Our question concerns Ge6O (P-31m): what pressure brings its mean nearest-neighbour distance to 2.27 Å, give or take 0.01 Å? To find out, we run PBEsol calculations in VASP. The calculations in this exercise can only be run at the following settings: 0, 5, 10 and 20 GPa.

We begin with a run at 0 GPa, which gives 2.30 Å. Since the value is too high and pressure usually brings the atoms closer together, there is no need to test settings on the other side. The next run, at 5 GPa, produces 2.27 Å. This result is within the tolerance, which completes the search.